# Al2Cu (I4/mcm): setting the density by biaxial strain in the (001) plane

At which biaxial strain in the (001) plane does the density of Al2Cu (I4/mcm) reach 4.27 g/cm³, within 0.01 g/cm³? Calculations with PET-OMat-S in UPET 0.3.1 answer this. Runs are possible only at 0, +1, +2 and +3 %.

A first calculation at 0 % returns 4.37 g/cm³. So far the result is too high. Because stretching a crystal usually lowers its density, the search turns to +2 %. The run there gives 4.27 g/cm³. This falls within the tolerance, so the search for 4.27 g/cm³ ends with two runs.